The question addressed here is which pressure brings the effective electron mass of LiCuCl2 (R-3m) to 0.77 mₑ, to within 0.02 mₑ, and it is answered by a series of r2SCAN calculations with the unnamed code. Runs are available at 0, 3, 6 and 12 GPa and at no other setting.

The search opens with a run at 0 GPa, which gives 0.40 mₑ. With the first run placed at the outermost setting and its result below the target, every remaining candidate lies on one side. The next step is 3 GPa, and it gives 0.41 mₑ. The last step went in the right direction but not far enough, so we continue further to 12 GPa, which gives 0.77 mₑ. The result therefore agrees with the target of 0.77 mₑ within the tolerance, and no further runs are needed.